Here the biaxial strain in the (001) plane is varied until the volume per atom of GaAlAs2 (Cm) comes to 23.54 Å³, allowing 0.04 Å³ either way. Each run is a PBEsol calculation in GPAW. Only the following settings can be run: -1, 0, +1 and +2 %.

A first run at 0 % comes out at 22.99 Å³.
The value so far is too low. Since stretching a crystal usually gives it more volume, the next setting to try is +1 %, which gives 23.26 Å³.
A straight line through the last two runs reaches the target at about +2.0 %. The nearest available setting is +2 %, which gives 23.53 Å³.
This result is close enough to 23.54 Å³, and the search ends after three runs.